This search uses MACE-MPA-0 in MACE 0.3.16 to find the strain along [001] under uniaxial stress at which Li3NbCu4O8 (C2/m) reaches a transverse strain of 0.4 % within 0.1 %. The calculations can only be run at the following settings: -2.4, -1.2, +1.2 and +2.4 %.

To start, we try +1.2 %, which gives -0.3 %. The result so far is too low. Since a crystal that is stretched in one direction usually shrinks across it, the next setting should lie on the side that corrects this, so we ran -2.4 %, which gave 0.7 %. The last two runs define a straight line, and it meets the target at about -1.3 %. Since -1.2 % is the nearest setting we can use, we run there and find 0.4 %. This result meets the target within the tolerance, so we stopped the search at this point.